**Determination of the strain along [11-20] under uniaxial stress at which SiC (P3m1) attains a specified volume per atom**

The volume per atom of SiC (P3m1) is to be brought to 10.121 Å³, within 0.020 Å³, by adjusting the strain along [11-20] under uniaxial stress. Each run is a PET-OMAD-S calculation in UPET. Runs can be performed only at -3, -1.5, 0, +1.5 and +3 %.

The first calculation, at 0 %, yields 10.350 Å³.
The last value was too high, and stretching a crystal usually gives it more volume. Accordingly, −3 % is tried next and yields 10.134 Å³.
The result meets the target within the tolerance, and the search stops here, after two runs.